Goal: find, among 11 crystals that contain nitrogen, a crystal whose effective hole mass is 0.63 mₑ give or take 0.05 mₑ. Method: PBEsol, code: unnamed code, one crystal per run.

The following table collects the band gap of the candidates from earlier calculations.

| candidate | structure | band gap (eV) |
|---|---|---|
| AlGa3In2N6 | P1 | 1.321 |
| La2I2NCl | P-4m2 | 1.089 |
| B6P5N | P31m | 0.745 |
| AlGa2N3 | Cmc2_1 | 2.639 |
| Si2GeN4 | P2_1/m | 3.619 |
| Al3InN4 | P3m1 | 1.399 |
| Si3Ge3N8 | Cc | 3.428 |
| Ge2N2O | Cmc2_1 | 2.757 |
| AlGaBN3 | P3m1 | 2.739 |
| Sc4AlGa2InN8 | P2/m | 0.779 |
| Ga6AsN5 | P31m | 0.981 |

To pick candidates we lean on earlier results for crystals that contain nitrogen: those with a larger band gap mostly have a larger effective hole mass. First up is Sc4AlGa2InN8, with a result of 0.27 mₑ. Below target, so we go to Al3InN4, whose band gap is larger at 1.399 eV. Result: 0.74 mₑ. A straight line through the last two results puts the target at a band gap of about 1.254 eV. Of the candidates left, AlGa3In2N6 comes nearest (1.321 eV), and it gives 0.40 mₑ. No crystal was found in this search. The rule we followed, read together with the values calculated so far, puts the band gap of the wanted crystal between 1.321 eV and 1.399 eV. We have no untried candidate in that interval, so the search stops. Of everything computed, Al3InN4 came nearest, with 0.74 mₑ.